Finding the biaxial strain in the (001) plane that gives TiTa7C8 (Pmmm) the wanted volume per atom

Here we search for the biaxial strain in the (001) plane at which the volume per atom of TiTa7C8 (Pmmm) equals 11.224 Å³ to within 0.020 Å³, using PET-OMat-S in UPET. The settings we can compute are limited to -0.8, 0, +0.8 and +1.6 %.

Our first run is at 0 % and gives 11.117 Å³. With the value too low at this point, the physics helps: stretching a crystal usually gives it more volume. Following that, the next setting is +0.8 %, which gave 11.231 Å³. That is inside the tolerance for a target of 11.224 Å³, so we stop after two runs. Between the runs, an interpolation puts exactly 11.224 Å³ at roughly +0.751 %.